## Search over strain along [0001] under uniaxial stress for a target density of GaInAsN (P3m1)

Calculations with PBEsol in VASP 6.6.1 are used to find the strain along [0001] under uniaxial stress at which the density of GaInAsN (P3m1) comes to 6.059 g/cm³, within 0.006 g/cm³. Runs are possible at -1.2, 0, +1.2 and +2.4 % and at no other settings.

A first run was made at +2.4 %, giving 5.944 g/cm³. It is known that stretching a crystal usually lowers its density. As the current value is too low, +1.2 % is chosen for the next run, and a value of 5.984 g/cm³ is obtained. According to a straight line through the last two points, the target lies at about −1.1 %. A run at the nearest setting, −1.2 %, yielded 6.060 g/cm³. This agrees with the target of 6.059 g/cm³ within the tolerance. The search is therefore completed, after three runs.